# Finding a crystal with a wanted minimum direct gap among crystals of three elements

Which of 14 crystals of three elements has a minimum direct gap of 1.71 eV, within 0.20 eV? We calculate the minimum direct gap for one candidate at a time with r2SCAN in the unnamed plane-wave code. All crystal structures had been relaxed with PBEsol before these calculations.

The mean atomic mass is already known for each candidate.

```
candidate          mean atomic mass (u)
Hf3TiO8 (Pmm2)                       59
Ca2NCl (R-3m)                        32
HfSn2N4 (Pm)                         67
Na2BrF (R-3m)                        36
Al3InAs4 (Cm)                        62
Ge2Bi2Te5 (Cm)                      133
Ba2SrF6 (P-3m1)                      53
ScGaO3 (C2/m)                        33
SnPb4Se5 (R-3m)                     134
TaVO5 (I4mm)                         45
MgIn2O4 (spinel)                     45
Ga3Sb2As (Cmc2_1)                    88
MgZnTe2 (P-4m2)                      86
LiTaO3 (R-3c)                        47
```

Earlier results for crystals of three elements link the two properties: a higher mean atomic mass usually means a smaller minimum direct gap. We use this to choose.

First comes SnPb4Se5, with a result of 0.28 eV. That is too low. So we take a crystal with a lower mean atomic mass: Ga3Sb2As, at 88 u. It gives 0.25 eV. The result for Ga3Sb2As went the wrong way. The mean atomic mass does not fully control the result. The search continues. Since the value is too low, the next candidate has a lower mean atomic mass. That is Al3InAs4, with 62 u. Its result is 1.75 eV. This is the crystal we looked for.